Using EAM in LAMMPS, we search for the thickness of a film with (111) faces at which the mean nearest-neighbour distance of Fe (bcc) equals 2.4522 Å within 0.0005 Å. At present, runs can be done only at 4.9, 6.5, 8.2 and 9.8 Å.

Run 1 at 6.5 Å gives 2.4459 Å. This is too low, and one run does not show which way to go, so a second run follows at 4.9 Å. It gives 2.4414 Å. That step increased the distance to the target. The next run, at 8.2 Å on the other side, gives 2.4488 Å. The step helped but fell short, so we go further, to 9.8 Å, which gives 2.4519 Å. This is within tolerance of the target, so the search ends.